We looked for the strain along [001] under uniaxial stress that brings the volume per atom of Al4SbAsP2 (Pmm2) to 23.95 Å³ (tolerance 0.02 Å³), calculating with PBE in CP2K 2026.2. Only -1.5, 0, +1.5 and +3 % can be used as settings for the runs.

Starting at 0 %, we obtain 23.67 Å³.

The current value is too low. As stretching a crystal usually gives it more volume, +3 % is the sensible next step, and it gives 23.95 Å³. Close enough to 23.95 Å³, so the search is complete.